Here the task is to find which biaxial strain in the (100) plane gives Ta2NbN3 (Pmc2_1) a density of 11.55 g/cm³, within 0.01 g/cm³, and PET-OMat-S calculations in UPET do the work. We're limited here, because the only settings available for a run are 0, +0.5, +1 and +1.5 %.

Beginning at 0 %, the result is 11.81 g/cm³.

The value so far is too high, and since stretching a crystal usually lowers its density, the next setting to try is +0.5 %, which gives 11.72 g/cm³.

Following a straight line through the last two results lands us near +1.44 %. Running at the closest setting, +1.5 %, we get 11.55 g/cm³.

So we have hit the target of 11.55 g/cm³ within the tolerance, and it took three runs in total.